At which biaxial strain in the (0001) plane does the density of NaLi5P2 (P3m1) come to 1.54 g/cm³, within 0.01 g/cm³? This is answered with calculations in VASP 6.6.1, using PBEsol. Calculations are available only at -2, -1, 0, +1 and +2 %.

At 0 %, the first run gives 1.57 g/cm³. The last value was too high. It is known that stretching a crystal usually lowers its density. We therefore try +2 %. With this setting the result is 1.52 g/cm³. A straight line through the last two runs reaches the target at about +1.2 %. The nearest available setting is +1 %. It gives 1.54 g/cm³. The result falls inside the tolerance. The search is complete.

The following table collects every run described so far. The rows follow the order of the calculations.

| strain (%) | density (g/cm³) |
|---|---|
| 0 | 1.57 |
| 2 | 1.52 |
| 1 | 1.54 |